## The pressure required for a given density of AlRh (CsCl type)

For AlRh (CsCl type), the pressure is sought at which the density equals 8.383 g/cm³, within 0.010 g/cm³. Calculations with r2SCAN, carried out in VASP 6.6.1, provide the answer. It should be understood that results can be obtained solely at 0, 1.5, 3 and 6 GPa.

At 0 GPa, the starting point, the result is 8.166 g/cm³.

The next run uses 3 GPa and gives 8.278 g/cm³. This setting was chosen because the value so far was too low, and pressure raises the density.

Drawing a straight line through the two most recent results, one expects the target at roughly 5.8 GPa. At 6 GPa, the nearest setting to this, the value is 8.384 g/cm³.

The result is thus close enough to the target, and the search is complete after three runs.